For AlP (zinc blende), the shear strain between [110] and [001] is varied until the minimum direct gap equals 3.18 eV within 0.01 eV. Each run is an LDA calculation in the unnamed plane-wave code. The accessible settings are limited to 0, +1.12, +2.25 and +3.38 %.

The first run, at 0 %, gives 3.23 eV. First run at an extreme setting: value too high. Remaining settings are all on one side. Next run: +2.25 %, result 3.10 eV. By a linear estimate, the target lies at about +0.9 %. Running at the nearest available setting, +1.12 %, gives 3.17 eV. The target of 3.18 eV is met within tolerance, and the search stops here.